This report covers a search among 9 crystals that contain gallium for a minimum direct gap of 0.9 eV within 0.1 eV. Each candidate is calculated separately with revPBE in Elk 10.4.9. The crystal structures were relaxed with PBE beforehand.

The table below gives the mean atomic mass of every candidate, known in advance.

| candidate | mean atomic mass (u) |
|---|---|
| GaN (wurtzite) | 41.87 |
| GaN (zinc blende) | 41.87 |
| Al2GaSb2As (P3m1) | 73.69 |
| GaInP2 (P-4m2) | 61.62 |
| GaP (zinc blende) | 50.35 |
| YGaPbO4 (I4mm) | 61.40 |
| Ga3As2P (I-4m2) | 65.00 |
| CaYGaO4 (I4mm) | 37.53 |
| GaN (rock salt) | 41.87 |

In earlier results for crystals that contain gallium, mean atomic masses and minimum direct gaps mostly moved in opposite directions: a higher mean atomic mass, a smaller minimum direct gap. This trend guides the selection here.

First candidate: Ga3As2P. Calculated minimum direct gap: 0.7 eV.

The result is too low. GaInP2, with a lower mean atomic mass (61.62 u), follows and gives 0.8 eV.

This is the crystal that was looked for, and the search ends.